## The share of N replaced by C required for a chosen mean nearest-neighbour distance in HfWN2 (P-6m2)

In this exercise, the share of N replaced by C is varied until the mean nearest-neighbour distance of HfWN2 (P-6m2) equals 2.210 Å within 0.002 Å. The values are calculated with r2SCAN using the unnamed code. The search is restricted to the settings at which runs can be performed, namely 0, 33.3, 50, 83.3 and 100 %.

At 83.3 %, the initial run gives 2.226 Å. This is too high. With a single run the direction is not yet known, so a second run is made at 100 %. It gives 2.239 Å.

A straight line through the last two runs reaches the target at about 63 %. The nearest available setting is 50 %, which gives 2.215 Å. Drawing a straight line through the two most recent points, we expect the target at roughly 40 %. The closest setting we can use is 33.3 %. It gives 2.209 Å. This value is close enough to 2.210 Å, and the search is complete after four runs.